## Locating the biaxial strain in the (001) plane at which BaSrTi2O6 (P4mm) reaches a target volume per atom

Using PET-MAD-S 1.6 in UPET, we look for the biaxial strain in the (001) plane at which the volume per atom of BaSrTi2O6 (P4mm) equals 12.339 Å³ to within 0.010 Å³. Only the settings -0.8, 0, +0.8 and +1.6 % can be computed, and the search is restricted to these values.

The first run, at 0 %, gives 12.428 Å³.

The result so far is too high, and stretching a crystal usually gives it more volume. On that basis the search continues with -0.8 %, which returns 12.346 Å³. This meets the target of 12.339 Å³ within the tolerance, so no further runs are needed.